**Crystals that contain silver: selection by volume per atom**

Target: a volume per atom of 15.63 Å³, within 0.40 Å³. Candidates: 8 crystals that contain silver. Each is calculated in turn with PBE, using GPAW. Already known for every candidate is its mean atomic mass:

```
candidate   structure  mean atomic mass (u)
Li2AgSn         F-43m                 60.12
La2AgAu4Sn       R-3m                161.53
K2FeAgH6       P4/mmm                 24.80
Ag3BO3           R-3c                 54.63
Li2AlAg         F-43m                 37.18
AlCoAg           P3m1                 64.59
NiAg2Pt          P3m1                117.38
In8AgAu          C222                122.34
```

In earlier results for crystals that contain silver, mean atomic masses and volumes per atom mostly rise together. A higher mean atomic mass thus suggests a larger volume per atom. Li2AgSn is calculated first and gives 17.89 Å³. The value exceeds the target, so the choice moves to a lower mean atomic mass. Li2AlAg (37.18 u) gives 15.76 Å³. The search is over: this is the crystal sought. Total: two runs.